For Ca2Ta2O7 (Fd-3m), we search for the share of Ca replaced by Sn that gives a formation energy of −2.4867 eV/atom within 0.0400 eV/atom, calculating each setting with PBEsol in GPAW. Keep in mind that calculations are available only at 0, 25, 50, 75 and 100 %, so the answer has to be one of these settings.

At 50 %, the first calculation yields −2.6699 eV/atom. The value is below the target. With only one point we cannot yet tell the direction, so we try 25 %, which gives −2.8765 eV/atom. Drawing a straight line through the last two results, we expect the target at about 72 %. The nearest setting we can use is 75 %, and it gives −2.4606 eV/atom. That is within the tolerance, which ends the search after three runs.